Task: find the share of Se replaced by S at which the volume per atom of Gd2SeO2 (P-3m1) reaches 17.47 Å³ within 0.05 Å³, using PBE calculations in VASP. Runs can be made at 0, 25, 50, 75 and 100 % only.

At 100 %: 17.34 Å³. Since the first run, at an end setting, already gave a value that is too low, only one side is left. Next: 50 %, giving 17.81 Å³. A linear estimate puts the target at about 86 %, so 75 % is next and gives 17.58 Å³. The target 17.47 Å³ lies between the results for 75 % and 100 %, but neither is within the tolerance. Closest is 75 %, with 17.58 Å³. A straight line between the two reaches the target at about 86 %.